Selecting from sulfur-doped crystals by change in volume per atom

Among 13 sulfur-doped crystals, the search is for one with a change in volume per atom of −1.2 % within 0.2 %, using PBE calculations in VASP, one candidate at a time.

Earlier calculations give the distance to the site's neighbours of each candidate, as listed below.

```
candidate  crystal structure                     defect  mean distance to neighbours (Å)
Na3BrO                 Pm-3m  S-doped, cell of 40 atoms                           3.1268
NaLiCl2O8               Amm2  S-doped, cell of 24 atoms                           1.4832
PtTeSe                  P3m1  S-doped, cell of 27 atoms                           2.4939
TiN                rock salt  S-doped, cell of 32 atoms                           2.3399
GaN                 wurtzite  S-doped, cell of 36 atoms                           2.3008
Sr2ZnP2                 Ibam  S-doped, cell of 30 atoms                           2.7426
La2SeO2                P-3m1  S-doped, cell of 30 atoms                           3.0977
Ga5InN6                   R3  S-doped, cell of 24 atoms                           2.3931
AlIn2Sb3               I-4m2  S-doped, cell of 30 atoms                           2.7198
Hf6CN5                 P-3m1  S-doped, cell of 36 atoms                           2.4987
Al4AsP3                  R3m  S-doped, cell of 32 atoms                           2.4616
B3SbAs2                   Cm  S-doped, cell of 36 atoms                           2.2036
GaAlP2                 P-4m2  S-doped, cell of 32 atoms                           2.4677
```

Earlier results for sulfur-doped crystals show that those with a larger distance to the site's neighbours mostly have a smaller change in volume per atom, and this guides the choice.

A first calculation, for S-doped GaAlP2, yields a change in volume per atom of −0.2 %.

The value lies above the target, so the search turns to a larger distance to the site's neighbours and takes S-doped AlIn2Sb3, at 2.7198 Å. This gives −1.1 %.

Its value matches the target of −1.2 % within the tolerance, so the search ends here.